At which pressure does the minimum optical phonon frequency of Ga (Cmce) reach 82.2 cm⁻¹, within 1.0 cm⁻¹? Calculations with PBEsol in GPAW answer this. The available runs use 0, 5, 10 and 20 GPa, and nothing lies in between.

We start at 0 GPa and obtain 73.9 cm⁻¹. The search starts at the end of the available range, but the value there is too low. As a result, every remaining candidate lies on one side, and 5 GPa comes next. It yields 82.9 cm⁻¹.

This meets the target of 82.2 cm⁻¹ within the tolerance, after two runs in total. An interpolation between the runs places exactly 82.2 cm⁻¹ at about 4.61 GPa.